Goal: find one of 10 films with (010) faces with an electron affinity of 5.117 eV, within 0.050 eV. Candidates are calculated one by one with LDA in CP2K. Structure relaxation was done with r2SCAN prior to the calculations listed here. The table lists the band gap of each candidate from earlier calculations.

| candidate | crystal structure | film | band gap (eV) |
|---|---|---|---|
| Al2AsN(010) | Cm | 3.6 Å | 2.4 |
| Al2In2BP5(010) | Cm | 5.8 Å | 0.4 |
| ZnAsS(010) | Pnma | 3.7 Å | 0.9 |
| Al2GaInSbAs3(010) | Cm | 8.3 Å | 1.1 |
| V2O5(010) | Pmmn | 11.6 Å | 1.1 |
| Al4SbAs3(010) | Cm | 10.3 Å | 0.7 |
| Al2GaInN4(010) | Cm | 6.5 Å | 1.6 |
| In3BiS6(010) | P2_1/m | 7.7 Å | 1.1 |
| MgZnO2(010) | Cm | 6.5 Å | 2.0 |
| In3SbAsP(010) | Cm | 6.5 Å | 0.4 |

Among films with (010) faces, a larger band gap mostly goes with a smaller electron affinity. Earlier results show this, and the search uses it.

First candidate: Al4SbAs3(010). Result: 4.517 eV.

Below the target, so we move to a smaller band gap. Al2In2BP5(010) has 0.4 eV and gives 5.125 eV.

This crystal meets the target of 5.117 eV. The search ends here.